This entry determines the pressure at which the lattice parameter b of NbWO4 (P2_1/c) reaches 5.0438 Å, within 0.0020 Å, using PBE calculations in VASP 6.6.1. Of all possible settings, only 0, 2, 4 and 6 GPa are covered by calculations.

A first calculation at 0 GPa returns 5.0659 Å. The value so far is too high. Since pressure usually shortens the lattice parameters, the next setting is 4 GPa, on the side this points to. It gives 5.0428 Å. That result meets the target of 5.0438 Å within the tolerance, so no further runs are needed.